The task is to find the biaxial strain in its plane at which Sn2SeS (single layer) has a band gap of 1.93 eV, to within 0.01 eV. Calculations with PBE0@PBE, performed in GPAW, provide the answer. The crystal structures had been relaxed with PBEsol before these calculations. Calculations can be carried out only at the following settings: 0, +0.75, +1.5 and +2.25 %.

The first run, at 0 %, gives 1.84 eV. An extreme setting was tried first. Its result falls short of the target, which leaves settings on one side only. Next: +0.75 %, with 1.93 eV. This result lies within the tolerance of the target, and the search ends here.